The aim here is to find the strain along [110] under uniaxial stress for which LaCuSO (P4/nmm) has a mean nearest-neighbour distance of 2.378 Å, to within 0.001 Å. Calculations were carried out with SIESTA 5.4.2 at the WC level. Runs are available at -3, -1.5, 0, +1.5 and +3 % and at no other settings.

The first run, at 0 %, gives 2.375 Å. The current value is too low. As stretching a crystal usually moves its atoms apart, the appropriate next setting is +1.5 %, and this yields 2.379 Å.

This meets the target of 2.378 Å: at +1.5 %, the value is 2.379 Å. In total, two runs were required. An interpolation of the results places the exact target of 2.378 Å at about +1.13 %.